We had 13 crystals that contain sulfur and wanted one with a density of 2.89 g/cm³, give or take 0.20 g/cm³. Each candidate took its own r2SCAN+rVV10 calculation in VASP 6.6.1, one after the other. This was the mean atomic mass we already knew for each candidate:

\begin{tabular}{lrr}
\hline
candidate & structure & mean atomic mass (u) \\
\hline
TaMoS4 & Pmmn & 67.5 \\
W2Te3S & Cm & 130.4 \\
CS2 & Pa-3 & 25.4 \\
ZrMo2S6 & Cm & 52.8 \\
CoBiS3 & C2/m & 72.8 \\
BePbS2 & P-6m2 & 70.1 \\
Nb2TeS3 & P3m1 & 68.3 \\
VCrSe2S2 & P3m1 & 54.2 \\
Nb3Ag2TeS6 & Amm2 & 67.9 \\
W2Se3S & P2\_1/m & 106.1 \\
Mg2TeS & P-4m2 & 52.1 \\
Hf2TeS3 & P3m1 & 96.8 \\
TiMo2Se4S2 & P-3m1 & 68.9 \\
\hline
\end{tabular}

Earlier work on crystals that contain sulfur had shown that a higher mean atomic mass mostly meant a higher density, so we chose accordingly. The first candidate was ZrMo2S6, and its density came out as 4.54 g/cm³. The value was too high. Next came CS2, a crystal with a lower mean atomic mass (25.4 u), and it gave 1.63 g/cm³. Since the result was below the target, we moved to a higher mean atomic mass and took Mg2TeS (52.1 u), which gave 3.15 g/cm³. So this is where the search ended. From the results so far and the rule we followed, the crystal we wanted should have had a mean atomic mass between 25.4 u and 52.1 u, but none of the untried candidates fell in that range. The closest we got was Mg2TeS, at 3.15 g/cm³, and that was after three runs.